At which strain along [0001] under uniaxial stress does the density of BaAgAs (P6_3/mmc) reach 6.363 g/cm³, within 0.006 g/cm³? This is answered with TPSS calculations in VASP 6.6.1. Only the following settings can be run: -1.5, -0.75, 0, +0.75 and +1.5 %.

The first run, at 0 %, gives 6.383 g/cm³. So far the result is too high. From physics we know that stretching a crystal usually lowers its density. Following that, the next run is at +0.75 %, which gives 6.351 g/cm³. The best that the available settings offer is +0.75 %, with 6.351 g/cm³, and that is still outside the tolerance. The target 6.363 g/cm³ lies between the results for the neighbouring settings 0 % and +0.75 %. A straight line through those two results crosses the target at about +0.47 %.